Which biaxial strain in the (100) plane gives BaCl2 (Pnma) a minimum direct gap of 5.166 eV, to within 0.009 eV? Runs with PBEsol in CP2K 2026.2 settle the question. You can run the calculation only at -2.25, -1.5, -0.75 and 0 %.

Run one uses 0 % and returns 5.223 eV.

The first value is too high, and the setting behind it already lies at the edge of the range. The remaining candidates all lie on one side, and -0.75 % comes next. It yields 5.165 eV. The value is within the tolerance, and the search ends after two runs.